Here we search among crystals. There are 9 films that contain aluminium to choose from. We want an ionisation energy of 5.288 eV (within 0.060 eV). Each calculation uses VASP with PBE+D4 and covers one candidate. The structures used here were not relaxed with the same method. They had been relaxed with PBEsol first. Each candidate's band gap is known from earlier calculations. The table lists them.

| candidate | crystal structure | film | band gap (eV) |
|---|---|---|---|
| Al2O3(100) | C2/m | 11.5 Å | 4.4 |
| CaAl2Si2(11-20) | P-3m1 | 8.3 Å | 0.4 |
| GaAlAs2(11-20) | P3m1 | 10.0 Å | 1.3 |
| SrAl2Si2(11-20) | P-3m1 | 8.4 Å | 0.4 |
| AlBBiAs(11-20) | R3m | 3.9 Å | 1.1 |
| AlN(110) | rock salt | 22.9 Å | 1.3 |
| Al2GaP2N(11-20) | P3m1 | 5.5 Å | 0.7 |
| BaAl2Te4(100) | I422 | 8.5 Å | 2.1 |
| Al2Ga5N7(110) | – | 11 Å, Al at the surface | 1.7 |

We can use a trend seen in films that contain aluminium. Those with a larger band gap mostly have a higher ionisation energy.

We start with SrAl2Si2(11-20). The result is 3.637 eV. With the result below the target, the search moved to BaAl2Te4(100), whose band gap is larger at 2.1 eV, and obtained 5.461 eV. A linear estimate from the last two results points to a band gap near 1.9 eV. The closest remaining candidate is Al2Ga5N7(110), with 1.7 eV. Its result is 5.423 eV. Too high, so the next pick has a smaller band gap. That is GaAlAs2(11-20), at 1.3 eV, and it comes out at 5.261 eV. This crystal meets the target, 5.288 eV, and we stop after four runs.